Selecting from crystals of four elements by elastic constant C11

We search among 14 crystals of four elements for one with an elastic constant C11 of 65 GPa within 7 GPa, computing one candidate at a time with PET-MAD-S 1.6 in UPET 0.3.1.

The following table gives the mean nearest-neighbour distance of the candidates, as obtained in earlier calculations.

\begin{tabular}{lrr}
\hline
candidate & structure & mean nearest-neighbour distance (Å) \\
\hline
BaAlS2F & P4/mmm & 2.41 \\
Ba2ZnWS6 & Fm-3m & 2.60 \\
ScAl2GaS6 & R3 & 2.40 \\
YAlIn2N4 & P3m1 & 2.07 \\
SrZrPt2Bi2 & R3m & 2.80 \\
Zn6BeHgS8 & P3m1 & 2.30 \\
Zr4CdGeC2 & P-6m2 & 2.49 \\
Na2Ag2TeSe & P4mm & 2.91 \\
AlGa5P2N4 & P3m1 & 2.01 \\
Cd2HgSeS2 & P3m1 & 2.58 \\
ZrHfCN & P4/mmm & 2.31 \\
AlPbS2F & P4/mmm & 2.33 \\
Hf2SeSCl4 & P4/mmm & 2.48 \\
Cs2NaSbCl6 & Fm-3m & 2.89 \\
\hline
\end{tabular}

Among crystals of four elements, a larger mean nearest-neighbour distance has mostly gone together with a lower elastic constant C11 in earlier results, and the search makes use of this.

1. The first candidate is Hf2SeSCl4, and its elastic constant C11 comes out as 120 GPa.
2. To lower the result, we pick Cd2HgSeS2, whose mean nearest-neighbour distance is larger at 2.58 Å. The calculation gives 76 GPa.
3. A linear estimate from the last two results places the target near a mean nearest-neighbour distance of 2.60 Å. We take Ba2ZnWS6, the closest remaining candidate at 2.60 Å, and obtain 108 GPa.
4. With Ba2ZnWS6 we move away from the target despite its mean nearest-neighbour distance. We keep searching. Since the result is too high, we go to a larger mean nearest-neighbour distance: SrZrPt2Bi2, at 2.80 Å, gives 133 GPa.
5. The rule of thumb fails for SrZrPt2Bi2, so more than the mean nearest-neighbour distance matters here. We go on with the search. Since the result is too high, we go to a larger mean nearest-neighbour distance: Na2Ag2TeSe, at 2.91 Å, gives 64 GPa.

The result lies within the tolerance. We take this crystal as the answer and end the search.